## Screening crystals of space group Pm-3m for a chosen shear modulus

Among 10 crystals of space group Pm-3m, one with a shear modulus of 170.9 GPa is sought. The tolerance is 7.0 GPa. Candidates are calculated one after another with PBEsol in ABINIT 10.8.3.

For each candidate, the formation energy is already known from previous calculations. The table collects these values.

```
candidate  formation energy (eV/atom)
Hf4O                           -1.112
Ti4C3N                         -1.232
LuTi3N4                        -1.855
Li3AuO                         -1.173
Ba3MgO                         -1.036
Ag4I3Br                        -0.326
Li4I3Cl                        -1.463
Lu3TiN4                        -1.882
Rb3AuO                         -0.616
Na3AuO                         -0.762
```

For crystals of space group Pm-3m, earlier results link formation energy and shear modulus. A higher value of one mostly comes with a lower value of the other. The choice of candidates follows this.

The search starts with Hf4O. The result is 85.2 GPa.

This is below the target. The next crystal is Li4I3Cl, whose formation energy of -1.463 eV/atom is lower. It gives 16.3 GPa.

Li4I3Cl does not follow the rule of thumb. Its result lies further from the target. Clearly the formation energy is not the whole story, and the search continues. Next, Lu3TiN4, picked for its lower formation energy of -1.882 eV/atom because the last value was too low. It returns 168.3 GPa.

The result matches the target of 170.9 GPa within the tolerance. The search ends with this crystal.